Target: an effective electron mass of 0.773 mₑ for ZrHf3O8 (Pmm2), to within 0.006 mₑ. Variable: strain along [001] under uniaxial stress. Calculations: PBEsol, SIESTA. Lattice parameters and atomic positions come from an earlier relaxation with LDA. Calculations are available only at -1, -0.5, 0, +0.5 and +1 %.

Starting at 0 %, the value obtained is 0.932 mₑ. Above target, direction unknown. A second run at +0.5 % gives 0.946 mₑ. The last step moved the value away from the target. The next run is therefore on the other side, at −0.5 %, and gives 0.772 mₑ. The deviation from the target 0.773 mₑ is within the tolerance, so the search stops here. An interpolated estimate of the setting for exactly 0.773 mₑ is −0.497 %.